**Which pressure gives the target lattice parameter c for Cd2AsI (P-6m2)**

The target was a lattice parameter c of 7.260 Å for Cd2AsI (P-6m2), with a tolerance of 0.005 Å, and the setting to find was the pressure. All runs used r2SCAN in GPAW 26.7.0. The set of settings open to calculation was 0, 0.5, 1 and 2 GPa, and nothing else.

The first run, at 0 GPa, gave 7.290 Å.

Since pressure usually shortens the lattice parameters and the current value was too high, the next run went to 1 GPa. That run gave 7.238 Å.

The last two runs, joined by a straight line, pointed to about 0.58 GPa. The closest setting I could use was 0.5 GPa, and it gave 7.263 Å.

At 0.5 GPa the result was 7.263 Å, which met the target of 7.260 Å. That made three runs altogether.